Which pressure gives Ni4Ag5Sn3 (P3m1) a change in volume per atom of -1.049 %, within 0.100 %? Runs with PBEsol in VASP are carried out until this is settled. Each run must use one of the following settings: 1.5, 3, 4.5 and 6 GPa.

We begin at 6 GPa and obtain -4.080 %. An extreme setting was tried first. Its result falls short of the target, which leaves settings on one side only. Next: 4.5 GPa, with -3.159 %. A linear estimate from the last two runs places the target near 1.1 GPa. We therefore run at 1.5 GPa, the closest setting available, and obtain -1.119 %. This agrees with the target of -1.049 % within the tolerance, which concludes the search after three runs.